# Target density among crystals that contain germanium

The search covers 12 crystals that contain germanium. Density is calculated successively with PBE in GPAW 26.7.0 until a value within 0.1 g/cm³ of 6.1 g/cm³ is found.

The following table lists the known mean atomic mass of each candidate.

| candidate | mean atomic mass (u) |
|---|---|
| ZrSiGe2 (Cm) | 66.1 |
| Sc2GeTe4 (Cmme) | 96.1 |
| Mo2GeC (P-4m2) | 69.1 |
| HfGeSn2O8 (Imm2) | 51.4 |
| GeSnPb6C4 (C2) | 123.5 |
| GePb (I-4m2) | 139.9 |
| HfSi3Ge2N8 (Cm) | 37.1 |
| HfGeSnC (P3m1) | 95.5 |
| VSiGe (F222) | 50.6 |
| Mg2AgGe (F-43m) | 57.3 |
| TiTaSiGe (Pmn2_1) | 82.4 |
| MgTi2GeO6 (R3) | 28.9 |

For crystals that contain germanium, earlier results indicate that the density is mostly higher where the mean atomic mass is higher. Candidates are selected accordingly. The search starts with HfGeSn2O8, which gives 7.2 g/cm³. This is too high, so a crystal with a lower mean atomic mass is next: MgTi2GeO6, with 28.9 u. It gives 4.3 g/cm³. Fitting a straight line to the last two points gives a mean atomic mass of about 42.9 u. HfSi3Ge2N8, at 37.1 u, is the nearest match left. It yields 6.1 g/cm³. This crystal fits the search, which ends after three runs.